The aim is to find the pressure at which the lattice parameter c of FeNi2Ir (Pmm2) reaches 7.07 Å, within 0.01 Å. This is determined with CHGNet 0.3.0 calculations in the chgnet package. Runs are available at 0, 3, 6 and 12 GPa and at no intermediate or further settings.

A first run at 3 GPa results in 7.17 Å.
So far the result is too high. From physics, pressure usually shortens the lattice parameters. Accordingly, 6 GPa was run next, and it gave 7.13 Å.
From the last two runs, a linear estimate gives roughly 10.5 GPa. The next run is therefore at 12 GPa, the nearest possible setting, and gives 7.07 Å.
This is within the tolerance, so the search ends after three runs.